The biaxial strain in the (0001) plane that gives Ga3AsP2 (P3m1) a chosen mean nearest-neighbour distance

The question here is at which biaxial strain in the (0001) plane the mean nearest-neighbour distance of Ga3AsP2 (P3m1) reaches 2.386 Å, within 0.001 Å. It is answered with MS2 calculations in GPAW. Calculations for this entry are available only at -2.25, -1.5, -0.75 and 0 %.

A first calculation at 0 % returns 2.390 Å. Given that stretching a crystal usually moves its atoms apart, a result that is too high calls for a move toward -0.75 %. The run there gives 2.386 Å. With this the result falls inside the tolerance, so no further runs are needed.